The question addressed here is which biaxial strain in the (11-20) plane yields a mean nearest-neighbour distance of 3.010 Å for La2Mg17 (P6_3/mmc), within 0.003 Å. It is answered by PBE calculations in VASP. Only the settings -3, -2, -1 and 0 % could be sampled in the runs.

A first run at 0 % gives 3.053 Å. It is known that stretching a crystal usually moves its atoms apart. With the value so far too high, −2 % was therefore calculated next, giving 3.009 Å. The result therefore agrees with the target of 3.010 Å within the tolerance, so no further runs were made. In total, two runs were required.